To find which of 12 crystals that contain oxygen has a density of 7.467 g/cm³ within 0.100 g/cm³, I calculated the density for one candidate at a time with r2SCAN in the unnamed plane-wave code. The table below gives the known mean atomic mass of each candidate.

| candidate | structure | mean atomic mass (u) |
|---|---|---|
| ZrGeO3 | cubic perovskite | 42.4 |
| BaTiO3 | R-3 | 46.6 |
| BaSrHfTiO6 | P4/nmm | 54.7 |
| Sc3ZnO | Pm-3m | 43.2 |
| Ba2TaBiO6 | Amm2 | 76.1 |
| SnPbO3 | Cmcm | 74.8 |
| SiSn6O8 | F-43m | 57.9 |
| Ba2Fe2H2Se2O | I4/mmm | 62.5 |
| Zr3PbO4F6 | Fm-3m | 47.1 |
| TiNb2VO8 | Cmm2 | 34.4 |
| LaAl2FeO6 | I-42m | 34.5 |
| Sc2TaNbO8 | Cmmm | 41.0 |

A rule of thumb from earlier work on crystals that contain oxygen: where the mean atomic mass is higher, the density is mostly higher. This guides the choice here. For Sc2TaNbO8, the first one tried, the density is 5.733 g/cm³. Too low. A higher mean atomic mass should help, so Ba2Fe2H2Se2O is next, with a mean atomic mass of 62.5 u, and it gives 5.474 g/cm³. Contrary to the rule of thumb, Ba2Fe2H2Se2O ends up further from the target, so other things besides the mean atomic mass matter. To bring the value up, the next candidate needs a higher mean atomic mass. That is Ba2TaBiO6, with 76.1 u, which gives 7.481 g/cm³. So this crystal is the one, found after three runs.